Thickness of a film with (100) faces as a control on the surface energy of HfTiN2 (P4/nmm)

For HfTiN2 (P4/nmm), the question is which thickness of a film with (100) faces yields a surface energy of 2.63 J/m² within 0.01 J/m². Calculations with PBE, carried out in VASP 6.6.1, provide the answer. Calculations are available only at the following settings: 4.7, 6.3, 7.8 and 9.4 Å.

We begin at 4.7 Å, where the calculation yields 2.69 J/m².

With the extreme setting already giving too high a value, the search can only proceed in one direction. The next run therefore uses 7.8 Å, and the value it gives is 2.58 J/m².

The target lies between the results at 4.7 Å and 7.8 Å, so the next run is at 6.3 Å, between the two. It gives 2.62 J/m².

This meets the target of 2.63 J/m² within the tolerance, which concludes the search after three runs.